### Screening crystals that contain tantalum by electronic permittivity

Among 9 crystals that contain tantalum, we looked for one with an electronic permittivity of 4.40, allowing 0.04, and evaluated the candidates one by one with r2SCAN in the unnamed code.

The table below lists the band gap of each candidate, as known from earlier calculations.

```
candidate         structure  band gap (eV)
NaTaO3                  R-3            5.2
KTaO3      cubic perovskite            2.6
LiTaO3     cubic perovskite            2.9
Rb2KTa3O9              P3m1            2.8
Ta2MoO8                Cmm2            1.6
TaNbV2O10                Pm            2.1
LuTaO4               Cmc2_1            4.0
Mg2TaAlO6             Fm-3m            2.5
Ba2ScTaO6             Fm-3m            3.6
```

The choice is guided by earlier results for crystals that contain tantalum, in which a larger band gap mostly came with a lower electronic permittivity. We started with KTaO3, which gives 4.91. The value is above the target, and the next candidate therefore has a larger band gap. For Ba2ScTaO6, with 3.6 eV, the result is 4.55. The last two results, taken on a straight line, call for a band gap near 4.0 eV, and the best match remaining, LuTaO4 with 4.0 eV, gives 4.41. At 4.41, LuTaO4 meets the target, which completes the search.